Setting the maximum zone-centre phonon frequency without LO shift of PtSnSe2S2 (single layer) by adjusting the biaxial strain in its plane

Using PBEsol in VASP 6.6.1, we look for the biaxial strain in its plane that brings the maximum zone-centre phonon frequency without LO shift of PtSnSe2S2 (single layer) to 327.33 cm⁻¹, within 0.80 cm⁻¹. Any answer must be taken from the settings that can actually be run, which are 0, +1.5, +3 and +4.5 %.

We start at +4.5 %, which gives 311.12 cm⁻¹. With the first run at the end of the available range and its result too low, the search can only move one way. Next is +3 %, which gives 316.92 cm⁻¹.

On a straight line through the two most recent points, the target would be met at about +0.3 %. The closest available setting, 0 %, gives 326.77 cm⁻¹. This meets the target of 327.33 cm⁻¹ within the tolerance, so no further runs are needed.